Among 12 point defects in crystals that contain selenium, one with a change in volume per atom of 3.7 %, within 0.3 %, is sought. Candidates are calculated one at a time with optB88-vdW in CP2K 2026.2.

The following table gives, for each candidate, the distance to the site's neighbours obtained in earlier calculations.

| candidate | crystal structure | defect | mean distance to neighbours (Å) |
|---|---|---|---|
| PbSe | rock salt | I-doped, cell of 32 atoms | 3.347 |
| GeSb2Te2Se2 | R3m | Cl-doped, cell of 28 atoms | 3.120 |
| HfPtTeSe3 | Pm | 16.7% I | 2.919 |
| NbSe2 | CdI2 type | 25% Bi | 2.855 |
| MoTeSe | P-6m2 | 25% As, −0.75% biaxial strain in the (0001) plane | 2.575 |
| Cd2TeSe | P-4m2 | As-doped, −2.4% biaxial strain in the (001) plane, cell of 32 atoms | 2.620 |
| SnSe2 | CdI2 type | Rh-doped, cell of 27 atoms | 2.553 |
| NbMoSe4 | P-6m2 | 25% Sb | 2.888 |
| TiPt2SnSe8 | P3m1 | Sb-doped, cell of 48 atoms | 2.795 |
| PtSn2Se5S | P3m1 | I-doped, cell of 36 atoms | 2.813 |
| W3MoTe2Se6 | Pmm2 | I-doped, cell of 24 atoms | 2.807 |
| Cd3Hg2Te3Se2 | R3m | Sb-doped, cell of 30 atoms | 2.800 |

Among point defects in crystals that contain selenium, a larger distance to the site's neighbours has mostly come with a larger change in volume per atom in earlier results, which guides the selection.

The first candidate is I-doped W3MoTe2Se6, with a change in volume per atom of -0.3 %. The result is too low, which points to a larger distance to the site's neighbours. The next candidate is therefore HfPtTeSe3 with 16.7% I, with a distance to the site's neighbours of 2.919 Å, and it gives 5.0 %. The last two results, joined by a straight line, point to a distance to the site's neighbours of about 2.892 Å. Of the remaining crystals, NbMoSe4 with 25% Sb, with 2.888 Å, is closest and gives 3.6 %. This is the crystal in question, and no further candidates need be examined.